Search over pressure for SnPb (I-4m2), target lattice parameter c 3.2163 Å within 0.0030 Å, using PET-OMat-S in UPET. The settings are limited to 0, 1, 2 and 4 GPa.

At 0 GPa the result is 3.2376 Å.

So far the value is too high. It is known that pressure usually shortens the lattice parameters, so the next run uses 2 GPa and gives 3.2005 Å.

By a linear estimate the target lies at about 1.1 GPa. Next run at 1 GPa, the nearest setting: 3.2178 Å.

This lies within tolerance. No further runs are needed.